Matching a wanted volume per atom with one of the crystals of three elements

To find which of 12 crystals of three elements has a volume per atom of 20.537 Å³, within 0.500 Å³, we run r2SCAN calculations in the unnamed code on one candidate at a time. The mean atomic mass of every candidate is already known:

```
candidate,structure,mean atomic mass (u)
K6Si2O7,P2_1/c,26.85
Sc2CN,R-3m,28.98
Ga7BP8,Pm,46.67
CdZnS2,R3m,60.48
Ti2CuMo,Heusler,63.81
CuAuSn2,P312,124.48
AgPd2Sn,P-6m2,109.86
V2NO,P4/mmm,32.97
Ni2AuSn,Heusler,108.27
MgZnO2,C2/c,30.42
Zn3CdO4,P-4m2,46.57
Mn5Al4Ga,P4/mmm,45.23
```

Earlier results for crystals of three elements show that those with a higher mean atomic mass mostly have a larger volume per atom. We use this to guide the choice.

The calculation for MgZnO2, the first candidate, gives 9.509 Å³. Since the value is too low, the next candidate has a higher mean atomic mass: CuAuSn2 with 124.48 u, giving 20.815 Å³. This is the crystal we were looking for.